We wanted to find the biaxial strain in the (111) plane at which the strain normal to the plane of AlAs (zinc blende) came to 0.67 %, within 0.07 %, and answered this with GFN1-xTB calculations in tblite. Calculations were limited to the settings -1, -0.5, +0.5 and +1 %.

Starting at +0.5 %, we found -0.35 %.

At this stage the value was too low. It is known that a crystal that is stretched in a plane usually gets thinner across it. The search therefore continued with -0.5 %, and the result was 0.34 %.

The linear estimate from the last two runs was about -0.98 %. The closest setting available was -1 %, and it gave 0.71 %.

This fell within the tolerance, so the search was complete after three runs.